### CsO2 (I4/mmm): density of states near the Fermi level against biaxial strain in the (110) plane

We search for the biaxial strain in the (110) plane that brings the density of states near the Fermi level of CsO2 (I4/mmm) to 2.202 states/eV per atom. The tolerance is 0.005 states/eV per atom. All runs use PBE in VASP. Structure relaxation was done separately, with r2SCAN. We can run at 0, +1, +2 and +3 %. No other settings are possible.

The search begins with a run at +3 %, which gives 2.266 states/eV per atom. The first run at an extreme setting gave a value that was too high. This leaves settings on one side only. We therefore try +1 %. The result is 2.203 states/eV per atom. This is within the tolerance of the target, 2.202 states/eV per atom. The search ends here, after two runs.